### Screening crystals that contain silicon for a given refractive index

Here is how I searched 10 crystals that contain silicon for a refractive index of 2.10, to within 0.03. Each candidate was calculated separately with PBE in VASP 6.6.1.

I already had the band gap of every candidate from previous calculations, listed below.

| candidate | structure | band gap (eV) |
|---|---|---|
| TiSiO4 | I-4 | 4.00 |
| SiGeO4 | Pmn2_1 | 2.56 |
| HfSi2SnO8 | I-4m2 | 2.65 |
| Mg2Zn2SiGeO8 | Imm2 | 2.31 |
| SiO2 | fluorite | 1.74 |
| TiSiN2O | Cm | 2.05 |
| Mg4HfSiO8 | C2/m | 3.30 |
| SiC | zinc blende | 1.37 |
| HfSiO4 | P-42_1m | 3.15 |
| TiSiO4 | P321 | 3.54 |

The choice was guided by earlier results on crystals that contain silicon: those with a larger band gap mostly have a lower refractive index. The first crystal I calculated was HfSi2SnO8, which gave 2.00. That was too low. I tried Mg2Zn2SiGeO8 next, with a band gap of 2.31 eV, which is smaller, and found 1.93. The result for Mg2Zn2SiGeO8 moved away from the target, against the rule of thumb, so the band gap clearly isn't all that counts. I carried on with the search. As the last result was too low, the search moved to a smaller band gap and took SiO2 (1.74 eV), giving 2.11. So this is the crystal I was looking for, and I stopped after three runs.